This memo tracks a search on TiAs (NiAs type). The thickness of a film with (11-20) faces is varied until the mean nearest-neighbour distance is 2.480 Å within 0.002 Å. All runs use PBEsol in Quantum ESPRESSO. The calculations cover 3.6, 5.4, 7.2 and 9 Å. No other settings are available.

First run, at 9 Å: 2.511 Å. Run one was made at an extreme setting and came out too high. That leaves settings on one side only. 7.2 Å is next, with a result of 2.500 Å. Moving the right way, but not yet there. Next run: 3.6 Å. It gives 2.480 Å. That meets the target of 2.480 Å within the tolerance. No further runs are needed.